The aim here is to find the biaxial strain in the (0001) plane that gives Ru2B3 (P6_3/mmc) an in-plane stress of −3.3 GPa within 0.6 GPa. All calculations were done with PBEsol in CP2K 2026.2. Only -1, -0.5, +0.5 and +1 % can be used as settings.

Starting at +1 %, I obtain 6.0 GPa. At this point the result was too high. It is known that more stretching needs more tensile stress, so the next run used +0.5 % and gave 3.1 GPa. Drawing a straight line through the two most recent results puts the target at roughly −0.60 %. The nearest setting I can use is −0.5 %. It gives −3.2 GPa. This is within the tolerance of the target, so I stopped the search here.